### Choice of pressure for a target lattice parameter c of LiGaTe2 (I-42d)

Runs with PET-OMAD-S in UPET determine at which pressure the lattice parameter c of LiGaTe2 (I-42d) comes to 11.698 Å, within 0.009 Å. The available settings are limited to 0, 0.5, 1 and 2 GPa.

The run at 0 GPa comes first and gives 11.866 Å. The result so far is too high. The search continues on the side indicated by the fact that pressure usually shortens the lattice parameters, with 0.5 GPa giving 11.826 Å. A linear estimate from the last two runs gives about 2.10 GPa. The closest setting available is 2 GPa, which yields 11.694 Å. With the target of 11.698 Å met within tolerance, no further run is needed. The search took three runs.